**Finding the share of Hf replaced by Zr that gives Ba2CaHf3O9 (Amm2) a chosen lattice parameter c**

The lattice parameter c of Ba2CaHf3O9 (Amm2) is to be brought to 17.863 Å, within 0.020 Å, by choosing the share of Hf replaced by Zr. SevenNet-l3i5 calculations in SevenNet are used. Runs can be made at 0, 33.3, 66.7 and 100 % only.

At 100 %, the first result is 18.083 Å. A result that is too high at an extreme setting leaves settings on one side only. The search therefore continued with 66.7 %. This run gave 17.975 Å.

A straight line through the last two runs reaches the target at about 32 %. The nearest available setting is 33.3 %. It gives 17.852 Å. This is within the tolerance, and the search ended.